## Solving for the pressure at which NaI (rock salt) reaches a target change in volume per atom

At which pressure does the change in volume per atom of NaI (rock salt) come to -7.6 %, within 0.3 %? We answer this with PET-OMAD-S calculations in UPET 0.3.1. The available settings are 0.5, 1, 1.5 and 2 GPa. No others can be used.

The search begins at 1 GPa. This gives -5.4 %. This is too high. One run does not show which way to go. A second run at 0.5 GPa gives -2.9 %.

A linear estimate puts the target at about 1.44 GPa. The closest setting we can use is 1.5 GPa. This yields -7.5 %. This is within the tolerance. The search ends.